The pressure needed for a set volume per atom of YScSb4 (Amm2)

Search over pressure for YScSb4 (Amm2), target volume per atom 25.65 Å³ within 0.03 Å³, using PBE in VASP 6.6.1. Runs are possible only at 0, 0.5, 1 and 1.5 GPa.

First run at 0 GPa: 26.08 Å³.

The value is too high. Since pressure lowers the volume per atom, the next setting is 1 GPa, which gives 25.64 Å³.

That meets the target of 25.65 Å³ within tolerance after two runs. Search complete.